Sought among 12 crystals that contain antimony: a minimum direct gap of 1.26 eV, within 0.10 eV. Candidates are calculated one at a time with PBE0@PBE in GPAW. Structures were relaxed beforehand with PBE.

The candidates with their known mean atomic mass:

| candidate | structure | mean atomic mass (u) |
|---|---|---|
| Na2SbH2Br | Pm | 41.6 |
| Al3SbAs2O12 | C2 | 30.3 |
| Na2SbH2I | Pm | 49.4 |
| B4SbAs2P | Pmm2 | 43.2 |
| K2NbSbO6 | Fm-3m | 38.9 |
| Al3SbAs2 | P3m1 | 58.8 |
| Sr2InSbN4 | C2/m | 58.5 |
| Na2SbH2Cl | Pm | 34.2 |
| AlGa2Sb3 | I-4m2 | 88.6 |
| Al12Sb3As8P | Cm | 55.0 |
| Al3GaIn2Sb6 | Cm | 92.6 |
| TaSbO5 | Pm | 54.7 |

The search is guided by earlier results for crystals that contain antimony: where the mean atomic mass is higher, the minimum direct gap is mostly smaller.

Starting with B4SbAs2P: minimum direct gap 2.10 eV. Above the target, so a higher mean atomic mass is tried next. Al12Sb3As8P, at 55.0 u, gives 2.76 eV. Contrary to the rule of thumb, Al12Sb3As8P moved the result away from the target. Something besides mean atomic mass matters here. The search goes on. To lower the result, we chose Al3GaIn2Sb6, whose mean atomic mass is higher (92.6 u). This gives 1.29 eV. This crystal is the one looked for, and the search ends here.